This entry follows a search among 11 films that contain selenium for an ionisation energy of 3.954 eV, to within 0.090 eV. Each candidate was calculated in turn with PBE+D3 in CP2K 2026.2. Structures were relaxed with PBE first, and the properties were then calculated on those fixed structures with a different method.

Previous calculations already provide the band gap for all candidates. They are collected in the table.

```json
[
  {"candidate": "BaSe(110)", "crystal structure": "rock salt", "film": "18.9 Å", "band gap (eV)": 1.608},
  {"candidate": "Si5Se2O8(001)", "crystal structure": "–", "film": "9 Å, Se at the surface", "band gap (eV)": 2.374},
  {"candidate": "Sb4Te3Se3(110)", "crystal structure": "C2/m", "film": "14.0 Å", "band gap (eV)": 0.610},
  {"candidate": "InCuSe2(110)", "crystal structure": "I-42d", "film": "4.2 Å", "band gap (eV)": 1.191},
  {"candidate": "CuBiSeO(100)", "crystal structure": "P4/nmm", "film": "4.0 Å", "band gap (eV)": 0.416},
  {"candidate": "ZnCdTeSe(11-20)", "crystal structure": "R3m", "film": "6.6 Å", "band gap (eV)": 1.565},
  {"candidate": "BaSeS(010)", "crystal structure": "Cc", "film": "7.4 Å", "band gap (eV)": 0.960},
  {"candidate": "ZnIn2Se4(101)", "crystal structure": "I-42m", "film": "10.5 Å", "band gap (eV)": 0.991},
  {"candidate": "CuBiTeSe(010)", "crystal structure": "Pmc2_1", "film": "4.4 Å", "band gap (eV)": 0.803},
  {"candidate": "Cd3HgSe2S2(010)", "crystal structure": "Cm", "film": "10.8 Å", "band gap (eV)": 1.190},
  {"candidate": "MgCdSe2(11-20)", "crystal structure": "P3m1", "film": "8.6 Å", "band gap (eV)": 2.099}
]
```

Earlier results for films that contain selenium show that those with a larger band gap mostly have a higher ionisation energy. This guides the choice of the next candidate.

First in line is ZnCdTeSe(11-20). Its ionisation energy is 5.337 eV.

Too high, so we looked for a smaller band gap. The choice is Sb4Te3Se3(110), whose band gap is 0.610 eV, and the result is 4.927 eV.

Since the value is too high, the next candidate should have a smaller band gap. That is CuBiSeO(100), at 0.416 eV, and it yields 3.995 eV.

This crystal is the one we were looking for, so the search stops here.